Which strain along [100] under uniaxial stress gives CaCdS2O8 (Amm2) a minimum direct gap of 4.063 eV, within 0.009 eV? We find out by calculation with PBEsol in VASP. Only the settings -1.2, 0, +1.2 and +2.4 % are open to us.

The first run, at +2.4 %, gives 3.946 eV.

The first run used an extreme setting. Its value is too low. Only settings on one side remain. The next run uses 0 %. It gives 4.062 eV. The result is close enough to 4.063 eV. The search is complete after two runs.